### Finding the share of Se replaced by S that gives ZnSe (zinc blende) a wanted volume per atom

The question is which share of Se replaced by S gives ZnSe (zinc blende) a volume per atom of 19.62 Å³, allowing a deviation of 0.20 Å³. I answer it with LAMMPS, at the Stillinger-Weber level. I can only run calculations at the following settings: 0, 25, 50, 75 and 100 %.

I start at 0 % and obtain 22.77 Å³. The first run used a setting at one end of the available range, and its result was too high. Only the settings on one side of it are left, so I run 50 % next. It gives 21.48 Å³. The direction was right but the step too short. At 100 %, further on, the result is 19.75 Å³. This is within the tolerance, so I stop here.